## Adjustment of biaxial strain in the (110) plane to reach the required mean nearest-neighbour distance of TaNbCu6Te8 (P-42m)

Calculations with PET-MAD-S 1.6 in UPET 0.3.1 were run to find the biaxial strain in the (110) plane that brought the mean nearest-neighbour distance of TaNbCu6Te8 (P-42m) to 2.599 Å within 0.001 Å. The calculations could be set up at -1.6, -0.8, 0, +0.8 and +1.6 % and at no other settings.

The starting point was -0.8 %. The result was 2.605 Å.

Because stretching a crystal usually moves its atoms apart, and because the value so far was too high, the search continued with -1.6 %. This run gave 2.599 Å. The tolerance was met, and the search ended here.